To find a minimum direct gap of 1.19 eV, within 0.20 eV, among 12 crystals of space group I-4m2, I ran G0W0@PBEsol calculations in VASP for one candidate after another. Structural relaxation was carried out separately, with PBEsol, prior to these calculations. Each candidate's mean atomic mass, which was available beforehand, is given below.

```
candidate,mean atomic mass (u)
AlIn2As3,80.23
AlGa2P3,43.23
YTaO4,55.64
AlIn2Sb3,103.65
AlGa2SbP2,58.36
Al2InP3,43.62
AlIn2P3,58.26
MgZn2O3,33.84
AlGa2SbAs2,73.01
TaAlO4,45.32
B3PN2,15.24
ZrHfO4,55.62
```

Among crystals of space group I-4m2, a higher mean atomic mass has generally gone together with a smaller minimum direct gap in earlier results. The selection here is guided accordingly. The calculation for AlIn2Sb3, the first candidate, gives 0.77 eV. Too low, so AlIn2As3 was next, as its mean atomic mass of 80.23 u is lower. The result was 0.95 eV. A linear estimate from the last two points places the target near a mean atomic mass of 49.00 u. The closest remaining candidate is TaAlO4, at 45.32 u, which yielded 4.35 eV. A linear estimate from the last two results points to a mean atomic mass near 77.77 u. The closest remaining candidate is AlGa2SbAs2, at 73.01 u, which gives 1.02 eV. With this result, the crystal sought has been found, after four runs.